We look for a maximum zone-centre phonon frequency without LO shift of 173.5 cm⁻¹, within 4.0 cm⁻¹, among 12 crystals of space group P2/m that contain platinum, calculating one candidate at a time with EAM in LAMMPS 22 Jul 2025.

We already have the mean atomic mass for all of them, as listed below.

```
candidate	mean atomic mass (u)
Cu2AgPt	107.51
AlAgPt2W12	170.69
CoCuPt2	128.16
CoNi2Pt3	126.93
AgAuPt2	173.75
AlAgPt2Mo12	104.78
Ni2PdPt	104.72
FeNiPdPt	104.01
Fe4Ni5Pt	71.19
CoPd2Pt	116.71
CoNiPdPt	104.78
AgAu2Pt	174.22
```

In earlier results for crystals of space group P2/m that contain platinum, the maximum zone-centre phonon frequency without LO shift mostly falls as the mean atomic mass rises, so a higher mean atomic mass points to a lower maximum zone-centre phonon frequency without LO shift. This guides our choice.

Starting with AlAgPt2W12, we get a maximum zone-centre phonon frequency without LO shift of 288.1 cm⁻¹.

This lies above the target. A crystal with a higher mean atomic mass comes next, namely AgAu2Pt (174.22 u), and the result is 172.4 cm⁻¹.

This crystal meets the target within the tolerance, and the search ends after two runs.